Calculations with PET-OMAD-S in UPET 0.3.1 are used to determine the pressure at which CaCrO4 (I4_1/amd) attains a density of 3.31 g/cm³, to within 0.02 g/cm³. Only the settings 0, 2.5, 5 and 10 GPa are open to calculation, which means that the value in question has to be located within this fixed set.

The first run, at 0 GPa, gives 3.21 g/cm³. It is known that pressure raises the density. With the current value too low, this fixes the side on which the search must continue, and the run with 5 GPa returned 3.39 g/cm³.

A straight line through the last two runs reaches the target at about 2.8 GPa. The nearest available setting is 2.5 GPa, which gives 3.31 g/cm³. With this value inside the tolerance, the search comes to an end.